Among 11 crystals that contain yttrium, the task is to find one with a mean nearest-neighbour distance of 3.2406 Å, within 0.0300 Å. The mean nearest-neighbour distance is calculated with MACE-MPA-0 in MACE, one candidate at a time. The known mean atomic mass of all candidates is listed below.

```
candidate     structure  mean atomic mass (u)
YSc6AlN8           Pmm2                 31.11
Y2GaTlO6             R3                 54.79
YScAl2O6         P2_1/c                 28.38
YIr2Si2          I4/mmm                105.90
YMn6SiGe2Sn3      P-6m2                 72.92
Y2GeSnO7             Cm                 43.74
YSc2Al2As5          R3m                 60.74
Rb2Y2S3O             Pm                 57.62
YHg           CsCl type                144.75
YAl3N4             Cmmm                 28.23
YGaIn2As4          Pmm2                 85.99
```

For crystals that contain yttrium, earlier results indicate that the mean nearest-neighbour distance is mostly larger where the mean atomic mass is higher. The choice of candidates follows this trend.

Starting with YIr2Si2, the calculated mean nearest-neighbour distance is 2.5506 Å. The result is below the target. We therefore move to a crystal with a higher mean atomic mass, namely YHg (144.75 u), which gives 3.2295 Å. With this result, the search for a crystal near 3.2406 Å is complete.